CaF2 (fluorite): the strain along [001] under uniaxial stress is sought at which the minimum direct gap equals 7.53 eV within 0.01 eV. Runs use revPBE+D3(BJ) in CP2K 2026.2. The available settings are limited to 0, +1, +2 and +3 %.

Starting at 0 %, the calculation gives 7.60 eV.

Run one sat at the edge of the available settings and came out too high. With one side left to search, +1 % is next. Result: 7.53 eV.

The target is 7.53 eV, and this result is within tolerance. The search ends after two runs.